At which biaxial strain in the (0001) plane does the volume per atom of ZrMoTeSe3 (P3m1) reach 24.70 Å³, within 0.04 Å³? Calculations with optB88-vdW in CP2K answer the question. Calculations are available only at -2.4, -1.6, -0.8 and 0 %.

The search begins at 0 %, which gives 24.99 Å³. The value found up to this point is too high. Stretching a crystal usually gives it more volume, so the search moves to −1.6 %, where the result is 24.43 Å³. A linear estimate from the two latest runs gives about −0.83 %. Running at −0.8 %, the closest available setting, yields 24.72 Å³. That is close enough to the target of 24.70 Å³, and the search stops here.

For reference, the runs are summarized below in the order in which they were performed.

```
strain (%)  volume per atom (Å³)
0                          24.99
−1.6                       24.43
−0.8                       24.72
```